The question is which of 13 crystals that contain lutetium reaches a mean nearest-neighbour distance of 1.8976 Å, to within 0.0400 Å. Each candidate is calculated separately with r2SCAN, using the unnamed code.

For every candidate, the mean atomic mass is already known. It is listed in the table below.

```json
[
  {"candidate": "Lu2Hf2O7", "structure": "Fd-3m", "mean atomic mass (u)": 74},
  {"candidate": "LuAgO2", "structure": "I4_1/amd", "mean atomic mass (u)": 79},
  {"candidate": "Cs3La2LuS6", "structure": "C2/m", "mean atomic mass (u)": 87},
  {"candidate": "Cs3LaLu2S6", "structure": "C2/m", "mean atomic mass (u)": 90},
  {"candidate": "Lu2BiP", "structure": "P4/nmm", "mean atomic mass (u)": 147},
  {"candidate": "Lu3YO6", "structure": "Cm", "mean atomic mass (u)": 71},
  {"candidate": "LuGa5Co", "structure": "P4/mmm", "mean atomic mass (u)": 83},
  {"candidate": "LaLuGa2O6", "structure": "R32", "mean atomic mass (u)": 55},
  {"candidate": "LuAgS2", "structure": "I4_1/amd", "mean atomic mass (u)": 87},
  {"candidate": "LuAl2GaO6", "structure": "R3", "mean atomic mass (u)": 39},
  {"candidate": "LuNbO4", "structure": "P2/c", "mean atomic mass (u)": 55},
  {"candidate": "LuSc7Te", "structure": "P-6", "mean atomic mass (u)": 69},
  {"candidate": "Lu2O3", "structure": "R3m", "mean atomic mass (u)": 80}
]
```

To decide which candidate to try, we use what is known about crystals that contain lutetium. Earlier results show that those with a higher mean atomic mass mostly have a larger mean nearest-neighbour distance.

Starting with LuAgO2, we obtain 2.2482 Å.

The value exceeds the target, so a crystal with a lower mean atomic mass comes next. For LaLuGa2O6, with 55 u, the result is 2.0299 Å.

From the last two results, a straight line points to a mean atomic mass near 40 u. LuAl2GaO6 is nearest among those left, with 39 u, and gives 1.9234 Å.

This matches the target of 1.8976 Å within the tolerance, so this crystal is the one we are looking for.